### Tuning the transverse strain of Na4H3F (Pm-3m) by strain along [110] under uniaxial stress

We run UPET 0.3.1 with PET-OMat-S at several values of the strain along [110] under uniaxial stress until the transverse strain of Na4H3F (Pm-3m) lies within 0.020 % of 0.179 %. The setup permits runs at -1, -0.5, +0.5 and +1 %. No intermediate or further settings enter the calculation.

At +1 %, the first calculation yields -0.201 %. So far the value is too low. We know that a crystal that is stretched in one direction usually shrinks across it. The next run therefore uses +0.5 % and returns -0.100 %.

Drawing a straight line through the last two results, we expect the target at about -0.88 %. The run at -1 %, the nearest setting, yields 0.185 %. The value falls within the tolerance. We stop the search.